For BeAl (WC type), we look for the pressure that gives a density of 2.40 g/cm³ (within 0.02 g/cm³). Calculations with LAK in VASP will tell us. We can only run the calculation at a fixed set of settings. These are 0, 4, 8, 12 and 16 GPa.

We start at 12 GPa. The result is 2.61 g/cm³. Physics tells us that pressure raises the density. The value is too high, so we step to 8 GPa. The result is 2.54 g/cm³. A linear estimate from the last two runs puts the target near 0.0 GPa. We take the closest setting we have, 0 GPa. The result is 2.37 g/cm³. The target lies between the results at 0 GPa and 8 GPa. So we try 4 GPa, which lies between them. It gives 2.46 g/cm³. So the available settings are not fine enough. The target of 2.40 g/cm³ falls between the results for 0 GPa and 4 GPa, two neighbours, and both miss. The closer result is for 0 GPa: 2.37 g/cm³. A linear estimate places the target at about 1.3 GPa.